We search 11 crystals that contain gallium for an effective electron mass of 0.147 mₑ within 0.020 mₑ, running r2SCAN in the unnamed code on one candidate after another. We already know the band gap of each candidate from earlier calculations, listed here.

```json
[
  {"candidate": "AlGa4P5 (R3m)", "band gap (eV)": 1.866},
  {"candidate": "Al2GaInCu4O8 (C2/m)", "band gap (eV)": 1.574},
  {"candidate": "NaGaS2 (I-42d)", "band gap (eV)": 3.280},
  {"candidate": "YSc2Ga2N5 (Imm2)", "band gap (eV)": 1.256},
  {"candidate": "AlGa3GeSb2Te (Cm)", "band gap (eV)": 0.590},
  {"candidate": "LaYGa2O6 (P4/mmm)", "band gap (eV)": 3.563},
  {"candidate": "Al3GaSb2AsP (Pm)", "band gap (eV)": 1.085},
  {"candidate": "Ga3As2PO12 (C2)", "band gap (eV)": 4.315},
  {"candidate": "AlGaInAs3 (C222_1)", "band gap (eV)": 1.056},
  {"candidate": "YGaO3 (R-3c)", "band gap (eV)": 4.938},
  {"candidate": "AlGa5As6 (R3)", "band gap (eV)": 1.091}
]
```

Earlier results show a trend within crystals that contain gallium. A larger band gap mostly comes with a larger effective electron mass, which points to the next candidate.

The first calculation, for Al3GaSb2AsP, returns an effective electron mass of 0.347 mₑ.

Above target. Next comes AlGa3GeSb2Te, with a smaller band gap (0.590 eV), and the result is 0.134 mₑ.

That value meets the target, which identifies this crystal and ends the search.